## Finding the share of Se replaced by S that gives Bi2TeSe2 (R-3m) a chosen density

The question is at which share of Se replaced by S the density of Bi2TeSe2 (R-3m) reaches 7.314 g/cm³, within 0.030 g/cm³. Calculations with SevenNet-l3i5+D3(BJ) in SevenNet answer it. Each run must use one of the settings 0, 25, 50, 75 and 100 %.

Run one is at 25 %. It gives 7.586 g/cm³.

The target is lower. With one run only, the way to go is unclear. The next run is at 50 %. It gives 7.492 g/cm³.

A straight line through the last two runs reaches the target at about 97 %. The nearest available setting is 100 %. It gives 7.179 g/cm³.

By a linear estimate, the target lies near 78 %. The next run uses 75 %, which is nearest. It gives 7.327 g/cm³.

With 7.327 g/cm³, the run at 75 % lies within the tolerance. The search is complete after four runs.